The task is to find the strain along [0001] under uniaxial stress at which the elastic constant C11 of B2SbAs (R3m) reaches 261.7 GPa, within 0.5 GPa. This is determined by calculations with PBEsol in Quantum ESPRESSO. Permitted settings for the runs: -3, -1.5, 0, +1.5 and +3 %.

The first run, at +3 %, gives 256.3 GPa.

Run 1 was made at an extreme setting. Its result falls short of the target, which leaves the settings on one side as the only candidates. 0 % follows and yields 261.5 GPa.

The deviation from the target is within the tolerance, which ends the search.